The question here is at which biaxial strain in the (001) plane the density of CoCu2SnS4 (Fmm2) reaches 4.86 g/cm³, within 0.01 g/cm³. We answer it with PBEsol calculations in VASP. The available settings are limited to -1, 0, +1 and +2 %.

Starting at 0 %, the result is 4.83 g/cm³. Our current value is too low, and stretching a crystal usually lowers its density. The search therefore moves to -1 %, which gives 4.86 g/cm³. This run hits the target. At -1 % the value is 4.86 g/cm³, and we needed two runs to get there.